Step by step: reaching a chosen minimum direct gap in GeS (single layer) by changing the strain along the line at right angles to a shortest lattice vector under uniaxial stress

Here we search for the strain along the line at right angles to a shortest lattice vector under uniaxial stress that gives GeS (single layer) a minimum direct gap of 1.451 eV, with a tolerance of 0.008 eV, by running PBEsol calculations in Quantum ESPRESSO 7.5. Runs are available at -1.2, 0, +1.2 and +2.4 % and at no other settings.

A first calculation at +2.4 % yields 1.561 eV. The value from the first run, made at the end of the range, is too high. The remaining settings all lie on one side, so +1.2 % comes next. It yields 1.495 eV. A linear estimate from the last two runs points to about +0.4 %. The nearest setting available is 0 %, and there the result is 1.451 eV. We are now close enough to the target of 1.451 eV, and the search is complete after three runs.